We have 11 crystals with the cubic perovskite structure and want one whose minimum direct gap is 2.01 eV, give or take 0.10 eV. The minimum direct gap is calculated with vdW-DF-cx in SIESTA, one candidate at a time.

Earlier calculations already give the mean nearest-neighbour distance of each candidate, listed below.

```
candidate	mean nearest-neighbour distance (Å)
KMgH3	2.186
HfPbO3	2.235
CsPbF3	2.625
CsPbCl3	3.068
SrTiO3	2.116
KPbCl3	3.018
KMgF3	2.190
KBaH3	2.531
CaTiO3	2.088
LaGaO3	2.107
CsPbBr3	3.205
```

Earlier results for crystals with the cubic perovskite structure show that those with a larger mean nearest-neighbour distance mostly have a smaller minimum direct gap. We use this to guide the choice. The search opens with CsPbBr3. Its minimum direct gap is 1.61 eV. The result is below the target, so the next pick has a smaller mean nearest-neighbour distance. That is CsPbCl3, with 3.068 Å, and it gives 2.03 eV. This is the one we were looking for, found after two runs.